### A target density among crystals of space group R-3m

Here the target is a density of 5.7 g/cm³, within 0.2 g/cm³. There are 10 crystals of space group R-3m to choose from. We work through them one at a time with PBE+D4 in VASP.

The known values of mean atomic mass for the candidates are as follows.

```
candidate  mean atomic mass (u)
Bi2Te3                    160.2
Sb                        121.8
NaHF2                      15.5
Sr2HN                      47.6
Bi2Se3                    131.0
Sb2Se3                     96.1
Sb2Te3                    125.3
Bi2Te2Se                  150.4
AgHF2                      36.7
As2Se3                     77.4
```

In crystals of space group R-3m, mean atomic mass and density mostly move together. Those with a higher mean atomic mass tend to have a higher density. We choose with this in mind. The first candidate is Sb2Te3. Its density comes out at 6.6 g/cm³. Too high. The next candidate should have a lower mean atomic mass. We take Sb2Se3 (96.1 u), which gives 6.1 g/cm³. Drawing a straight line through the last two results suggests a mean atomic mass of about 72.7 u. Next is As2Se3, which comes nearest with 77.4 u. It returns 5.7 g/cm³. That matches 5.7 g/cm³. The search ends after three runs.